### Crystals of space group Cm: selection by minimum direct gap

Task: find which of 11 crystals of space group Cm has a minimum direct gap of 0.8 eV, within 0.1 eV. Minimum direct gap calculated one candidate at a time with r2SCAN in VASP.

Volume per atom for each candidate, from earlier calculations:

```
candidate      volume per atom (Å³)
Al3GaIn2As3P3                 23.28
NaZrTiBiO6                    15.91
Si2GeC5                        9.50
Sc3Al3In2N8                   10.67
Ge6Te5Se                      27.29
LaNb2AlO8                     14.47
HfCu2HgSeS3                   21.93
Sc2Ge2Te4S                    28.34
AlGa2BP4                      17.96
Al5GaAs2P4                    21.22
TaNbAl2O8                     11.76
```

Earlier results for crystals of space group Cm show that a larger volume per atom mostly goes with a smaller minimum direct gap. This guides the choice of candidates here.

Began with AlGa2BP4, which gives 1.4 eV. Too high, so the search moves to a larger volume per atom. Al5GaAs2P4, with 21.22 Å³, gives 1.9 eV. Away from the target with Al5GaAs2P4, contrary to what volume per atom suggested. Continuing the search. To bring the value down, we picked Ge6Te5Se, with a larger volume per atom of 27.29 Å³, and obtained 0.8 eV. That meets the target of 0.8 eV, so this crystal is the one looked for. Stopped after three runs.